### Which pressure gives BaSrTi2O6 (P4/mmm) the density we want?

I want the density of BaSrTi2O6 (P4/mmm) to come to 5.640 g/cm³, within 0.009 g/cm³, and I search for the pressure that achieves this with PBE calculations in VASP. Runs are available at 0, 1.5, 3 and 6 GPa and at no other setting.

Starting at 3 GPa, I obtain 5.551 g/cm³.

With the value too low, I look at what we know: pressure raises the density. This points me to 6 GPa, and that run gives 5.642 g/cm³. This meets the target of 5.640 g/cm³ within the tolerance, and the search stops.